Problem: find one of 8 crystals that contain indium with a band gap of 1.20 eV, allowing 0.05 eV. Calculations use rSCAN in VASP 6.6.1, one candidate at a time. The crystal structures were relaxed beforehand with r2SCAN.

For all candidates, the mean atomic mass is available beforehand:

\begin{tabular}{lrr}
\hline
candidate & structure & mean atomic mass (u) \\
\hline
InAgSi2O6 & I-42m & 37.5 \\
MgIn2GeO6 & P-6m2 & 42.3 \\
AlGaIn4As6 & Cm & 83.8 \\
AlIn2Bi3 & P3m1 & 147.3 \\
AlInAsP & R3m & 61.9 \\
In6As5N & P31m & 89.8 \\
Ba3In2O6 & I4/mmm & 67.1 \\
LuTa2InO8 & P2 & 65.0 \\
\hline
\end{tabular}

Among crystals that contain indium, a higher mean atomic mass mostly goes with a smaller band gap, according to earlier results. The search uses this rule.

For In6As5N, the first candidate, the calculation gives 0.00 eV. The result falls short of the target. We therefore choose AlInAsP, whose mean atomic mass is lower (61.9 u), and obtain 1.21 eV. Since this agrees with the target 1.20 eV, the crystal sought has been found.